## Finding the biaxial strain in the (001) plane that gives BiSbTe2Se (Cm) the volume per atom I want

The aim is to locate the biaxial strain in the (001) plane for which the volume per atom of BiSbTe2Se (Cm) comes to 33.7 Å³ within 0.1 Å³, using r2SCAN+D3(BJ) in VASP 6.6.1. We can run the calculation at 0, +1.5, +3 and +4.5 % and at no other setting.

The first run, at 0 %, gives 31.9 Å³. The value so far is too low, and since stretching a crystal usually gives it more volume, the next setting to try is +1.5 %, which gives 32.5 Å³.

From a straight line through the last two runs, the target should be met at around +4.5 %. The closest setting is +4.5 %, and it gives 33.7 Å³. This is close enough to the target of 33.7 Å³, and the search ends after three runs.